## Tuning the density of CdTe (zinc blende) by biaxial strain in the (001) plane

Objective: find the biaxial strain in the (001) plane at which the density of CdTe (zinc blende) reaches 5.695 g/cm³ within 0.007 g/cm³. Each run is a PBEsol calculation in CP2K. Runs are available only at the following settings: -2, -1, 0, +1 and +2 %.

First run: setting 0 %, result 5.715 g/cm³. Because stretching a crystal usually lowers its density, and the value obtained so far is too high, the search moves to +2 %. This run gives 5.646 g/cm³. A straight line through the two most recent results crosses the target at approximately +0.6 %. Calculated at +1 %: 5.678 g/cm³. The search ends without a setting that satisfies the tolerance. Adjacent settings 0 % and +1 % bracket the target of 5.695 g/cm³, but both miss it by more than the tolerance. +1 % comes closest, with 5.678 g/cm³. By linear interpolation, the target would be reached at about +0.5 %.